Among 13 films with (110) faces, a crystal with an electron affinity of 5.158 eV, within 0.200 eV, was sought. Candidates were calculated one after another with PBE in Quantum ESPRESSO 7.5. For each candidate, the band gap from earlier calculations is collected in the table below.

```
candidate      crystal structure                    film  band gap (eV)
CaO(110)               rock salt                   3.4 Å          2.304
HgSe(110)            zinc blende                  11.1 Å          0.288
MgO(110)               rock salt                   6.0 Å          1.962
MgZnTe2(110)              Pmc2_1                   7.8 Å          2.110
SnPb2S3(110)              I4/mmm                   8.9 Å          0.738
Ge2N2O(110)                 Imm2                  11.8 Å          1.694
TiSiO4(110)               I4_1md                   6.6 Å          2.103
GeSe2(110)                 I-42d                  15.0 Å          1.407
Na2HgO2(110)                   –  7 Å, Hg at the surface          1.965
Na2ClF(110)               P4/mmm                   5.3 Å          5.101
KAg3Se2(110)                C2/m                   4.2 Å          2.111
In2Ge2O7(110)               C2/m                  10.6 Å          1.508
PbSnS2(110)               Pmc2_1                  11.9 Å          0.851
```

In selecting candidates, I relied on the trend found earlier for films with (110) faces: those with a larger band gap mostly showed a smaller electron affinity.

Starting with MgZnTe2(110), the electron affinity was found to be 3.433 eV. Since the result was too low, the next candidate was chosen with a smaller band gap. This was SnPb2S3(110) (0.738 eV), which gave 3.520 eV. The value fell short of the target, and HgSe(110), whose band gap of 0.288 eV was smaller, was calculated next. It gave 5.013 eV. This crystal therefore matched the target of 5.158 eV, and the search was complete after three runs.